Among 15 crystals of space group P2, a crystal with a band gap of 2.503 eV (tolerance 0.200 eV) is sought. Each candidate is calculated separately with PBEsol in GPAW. The candidates and their formation energy, as obtained in earlier calculations:

| candidate | formation energy (eV/atom) |
|---|---|
| NbIn2SbO8 | −1.952 |
| HfTi2SnO8 | −2.834 |
| MgZrTa2O8 | −3.056 |
| TiSiO4 | −2.868 |
| AgAuSn6Bi2 | −0.039 |
| MgTa2SiO8 | −2.816 |
| Hf2TiNbO8 | −3.148 |
| MgHfTa2O8 | −3.062 |
| ZrVMoSi6 | −0.560 |
| HfTiTa2Si8 | −0.590 |
| GeSn3Pb4 | 0.195 |
| Hf2TiSi3O12 | −2.953 |
| MgTiTa2O8 | −2.946 |
| TiNbMoSi6 | −0.636 |
| AlCuMo2Se8 | −0.309 |

Selection rule, valid for crystals of space group P2: a higher formation energy mostly indicates a smaller band gap, according to earlier results.

Starting with ZrVMoSi6, the calculation yields a band gap of 0.000 eV. Below target. Selecting a lower formation energy: NbIn2SbO8, formation energy −1.952 eV/atom, result 2.492 eV. The value lies within the tolerance around the target of 2.503 eV, so this crystal is the one sought.